The task is to find, among 13 crystals that contain iron, a crystal with a formation energy of −2.12 eV/atom, within 0.10 eV/atom. We calculate the formation energy for one candidate after another, with PBEsol in GPAW. The following table shows the mean atomic mass for all candidates, taken as known.

| candidate | structure | mean atomic mass (u) |
|---|---|---|
| FeCoSi4 | R-3m | 37.9 |
| MnFePt2 | P4/mmm | 125.2 |
| MnFe5Co2Ni2 | P4/mmm | 56.9 |
| Fe4B3 | C2/c | 36.5 |
| FeRu2Si | Heusler | 71.5 |
| FeCoNi2 | Pm | 58.0 |
| FePO3 | R3m | 27.0 |
| Fe12SnPbBi2 | P-6m2 | 88.4 |
| Mn3FeF8 | P2/m | 31.1 |
| Sc2FeCoO6 | R3 | 30.1 |
| InFe2 | Cmmm | 75.5 |
| Cs2NaFeF6 | Fm-3m | 45.9 |
| FeTeO4F | C2/c | 38.1 |

To choose among the candidates, we use a trend seen in earlier results for crystals that contain iron: those with a higher mean atomic mass mostly show a higher formation energy.

1. For FeRu2Si, the first crystal we calculate, the formation energy is −0.35 eV/atom.
2. This is too high, so we turn to a crystal with a lower mean atomic mass: Sc2FeCoO6, whose mean atomic mass is 30.1 u. It gives −2.29 eV/atom.
3. A linear estimate gives a mean atomic mass of about 33.7 u. Among the remaining candidates, Mn3FeF8 comes closest at 31.1 u. It gives −2.09 eV/atom.

The result lies within the tolerance, which makes this the crystal sought. No further candidates need to be checked.